# Crystals of three elements screened by Debye temperature

Among 9 crystals of three elements, one with a Debye temperature of 408.8 K, within 10.0 K, was sought. Each candidate was calculated in turn with PET-OMat-S in UPET. Earlier calculations had already given the volume per atom for every candidate, as shown in the following table.

| candidate | volume per atom (Å³) |
|---|---|
| ZrCr2N3 (P-3m1) | 9.94 |
| LaSnPb2 (P4/mmm) | 29.92 |
| FeCoNi2 (I-4m2) | 11.02 |
| Al2FeCo3 (P-3m1) | 11.57 |
| TiTaAl2 (P4/mmm) | 16.52 |
| TaNb5P6 (Amm2) | 16.15 |
| TaVC (P3m1) | 12.49 |
| HfGaAu (half-Heusler) | 20.49 |
| Nb3WO8 (Cmmm) | 12.38 |

In earlier results for crystals of three elements, those with a larger volume per atom mostly had a lower Debye temperature, and this trend guided the search.

Nb3WO8 was taken as the first candidate. Its Debye temperature was 535.6 K. Since the value was too high, TiTaAl2 was calculated next, as its volume per atom of 16.52 Å³ was larger. The result was 405.1 K. This crystal satisfied the target within the tolerance, and no further candidates were checked.